### PtS (P4_2/mmc): finding the biaxial strain in the (100) plane that gives the wanted volume per atom

The question is at what biaxial strain in the (100) plane the volume per atom of PtS (P4_2/mmc) reaches 18.56 Å³, to within 0.05 Å³. It is answered by calculations with MACE-MPA-0 in MACE. For reference, the available settings are -3, -1.5, 0, +1.5 and +3 %, and no others.

First run at -1.5 %: 18.82 Å³.

Because stretching a crystal usually gives it more volume, and the current value is too high, -3 % is the setting to try next. It gives 18.55 Å³. That is within the tolerance of the target, so the search stops here after two runs.